Among 8 crystals of space group Cm, we look for a minimum direct gap of 1.30 eV within 0.08 eV. Candidates are run one after another, with PBEsol in GPAW. Geometries were taken from an earlier relaxation with LDA. The table lists the known mean atomic mass of every candidate.

```
candidate   mean atomic mass (u)
AlB5N6                     13.76
Ge4SN4O                    39.46
TiZnTeO6                   37.43
GaInS3                     56.14
AlGa2InAs4                 72.62
Al3GaSbAs3                 62.15
AlIn2As2P                  72.91
TiZnWO6                    43.68
```

For crystals of space group Cm, those with a higher mean atomic mass mostly have a smaller minimum direct gap. We use this to choose the next candidate.

The first candidate is Al3GaSbAs3. Its minimum direct gap comes out as 1.04 eV. The value is below the target. We move to a lower mean atomic mass and try GaInS3 (56.14 u), which gives 1.29 eV. The result meets the target of 1.30 eV, so this is our crystal.